Calculations with LDA in CP2K, one candidate at a time, are used to find which of 9 crystals that contain germanium has an effective electron mass of 0.48 mₑ, within 0.02 mₑ. The crystal structures used here had been relaxed beforehand with PBE.

The table below lists the minimum direct gap for each candidate, taken from earlier calculations.

| candidate | structure | minimum direct gap (eV) |
|---|---|---|
| SiGe5N8 | F-43m | 1.76 |
| SiGeN2O | Cc | 3.75 |
| Mg3CdGe4O8 | Pm | 1.26 |
| Ge2Sn2Te3S | Cm | 0.51 |
| Ge2SnN4 | R3m | 0.83 |
| Si3Ge3N8 | C2 | 2.89 |
| Ge5Te3SeS | Cm | 0.65 |
| Al4SiGeS10 | Pmn2_1 | 1.89 |
| SiGeO4 | Cc | 4.35 |

Among crystals that contain germanium, a larger minimum direct gap mostly goes with a larger effective electron mass, according to earlier results. This helps us choose the next candidate. We start with Si3Ge3N8. The calculation gives 0.39 mₑ. Too low. We therefore choose SiGeN2O, whose minimum direct gap is larger (3.75 eV), and find 0.47 mₑ. Since this crystal meets the target, the search is finished after two runs.